### Search among crystals that contain gallium for a given density of states near the Fermi level

To find which of 12 crystals that contain gallium has a density of states near the Fermi level of 0.172 states/eV per atom within 0.020 states/eV per atom, I calculated the candidates one by one using VASP 6.6.1 at the r2SCAN level. Earlier calculations give the mean nearest-neighbour distance for every candidate, as shown below.

```
candidate                  mean nearest-neighbour distance (Å)
HfGaNi (P-62m)                                            2.55
AlGaInAs3 (I4mm)                                          2.53
GaFeO3 (cubic perovskite)                                 2.01
Ga2SbP (R3m)                                              2.44
GaIn2SbN2 (Imm2)                                          2.16
ScGa (CsCl type)                                          2.89
GaCuSeS (P3m1)                                            2.30
Ga2PN (P-3m1)                                             2.29
LaGa3Rh (I4mm)                                            2.62
Ga3AsPN (P3m1)                                            2.19
GaAuRe2 (P4/mmm)                                          2.64
ZrGaCo2 (Heusler)                                         2.61
```

For crystals that contain gallium, earlier results indicate that the density of states near the Fermi level is mostly higher where the mean nearest-neighbour distance is larger. I chose the candidates accordingly. A first calculation for AlGaInAs3 gave 0.303 states/eV per atom. As the result was above the target, the next candidate needed a smaller mean nearest-neighbour distance. GaCuSeS, with 2.30 Å, gave 0.172 states/eV per atom. That places the crystal within the tolerance, and the search among the candidates ended there.